## Finding the share of Se replaced by Te at which Ga4Se3S (Cm) reaches a target lattice parameter a

I looked for the share of Se replaced by Te that brings the lattice parameter a of Ga4Se3S (Cm) to 16.93 Å, within 0.04 Å, using r2SCAN+D3(BJ)-ATM in the unnamed code and trying one setting after another. The settings open to us are 0, 33.3, 66.7 and 100 %, and no other values can be run.

At 66.7 %, the first calculation came out at 16.69 Å.

The value was too low. A single run says nothing about the direction, so the second run went to 100 %, where the result was 16.90 Å. Since this lies within the tolerance, the search was complete after two runs.